**Finding the biaxial strain in the (001) plane that gives Pt2SiGe (Pmc2_1) a set volume per atom**

At which biaxial strain in the (001) plane does the volume per atom of Pt2SiGe (Pmc2_1) come to 16.464 Å³, within 0.006 Å³? We find out with SevenNet-0 in SevenNet 0.13.0. The runs exist for -1, 0, +1 and +2 %, and for no other settings.

We start at 0 %. The result is 16.371 Å³.

Physics points the way here: stretching a crystal usually gives it more volume. With the value too low, we pick +2 %. The result is 16.463 Å³.

This is close enough. We end the search here.